Search over biaxial strain in its plane for WTeSe (single layer). Goal: ionisation energy = 5.13 eV within 0.01 eV. Runs: HSE03, VASP. Crystal structures were relaxed with PBEsol before these calculations. Runs are available only at 0, +0.75, +1.5 and +2.25 %.

The first calculation, at 0 %, gives 5.04 eV. Result of the first run is below the target. That run already sat at the limit of the range, so the search can only move one way. +1.5 % gives 5.09 eV. From a linear fit to the last two runs, target near +2.70 %. Closest setting +2.25 % gives 5.13 eV. +2.25 % gives 5.13 eV, which meets the target of 5.13 eV. Three runs in total.